Target: work function of GaAlAs2 (P4/mmm) at 4.75 eV ± 0.02 eV. Variable: thickness of a film with (110) faces. Method PBE, program CP2K 2026.2. Runs are available only at 5.4, 8, 10.7 and 13.4 Å.

The first calculation, at 10.7 Å, gives 4.62 eV.
Value too low. Probe at 13.4 Å to find the direction: 4.59 eV.
Further from the target after the last step. Other side, at 5.4 Å, gives 5.01 eV.
The results at 5.4 Å and 10.7 Å enclose the target, so 8 Å is next. Result: 4.76 eV.
This is within the tolerance around the target of 4.75 eV, so the search ends here after four runs.